The question addressed here is which of 9 films with (100) faces that contain tin has a surface energy of 0.58 J/m², within 0.03 J/m². The surface energy is calculated with PBE in CP2K 2026.2, one candidate at a time.

For each candidate, the mean nearest-neighbour distance has been obtained in earlier calculations. These values are as follows.

| candidate | crystal structure | film | mean nearest-neighbour distance (Å) |
|---|---|---|---|
| LaPdRuSn2(100) | I-4m2 | 8.9 Å | 2.7018 |
| GeSn(100) | Fmmm | 5.5 Å | 2.7175 |
| PdSn2Pb2(100) | P2/c | 6.0 Å | 2.8608 |
| InSn2(100) | P2_1 | 8.9 Å | 3.1162 |
| Ag3Sn(100) | Pmmn | 4.9 Å | 2.9871 |
| ZnSnO3(100) | C2/m | 19.0 Å | 1.9907 |
| GeSnO4(100) | Cmmm | 6.5 Å | 1.9185 |
| SnO2(100) | rutile | 14.5 Å | 2.0852 |
| HfSnO4(100) | Cmmm | 10.1 Å | 2.0356 |

In earlier results for films with (100) faces that contain tin, the mean nearest-neighbour distance and the surface energy mostly move in opposite directions: a larger mean nearest-neighbour distance goes with a lower surface energy. This is used to select candidates.

The search begins with HfSnO4(100), which gives 1.02 J/m². Since the value is too high, a candidate with a larger mean nearest-neighbour distance follows, namely LaPdRuSn2(100) with 2.7018 Å. The calculation gives 0.91 J/m². The result lies above the target. Moving to a larger mean nearest-neighbour distance, the next candidate is Ag3Sn(100), at 2.9871 Å, and it gives 0.60 J/m². The search is complete, since this crystal meets the target, 0.58 J/m².